## Finding the strain along [100] under uniaxial stress that gives Ba3ZrTi2O9 (P4mm) the minimum direct gap I want

Which strain along [100] under uniaxial stress brings the minimum direct gap of Ba3ZrTi2O9 (P4mm) to 1.969 eV, within 0.006 eV, can be answered with PBEsol calculations in VASP, and that is what was done here. The choice is restricted to -1.2, 0, +1.2 and +2.4 %, since those are the only settings at which runs can be made.

The first run, at 0 %, gives 2.014 eV.

The result lies above the target, and a second run at +2.4 % is needed to see which way the value moves. It comes out at 1.942 eV.

From a straight line through the last two runs, the target should be met at around +1.5 %. The closest setting is +1.2 %, and it gives 1.965 eV.

That is within the tolerance of the target, so the search stops here.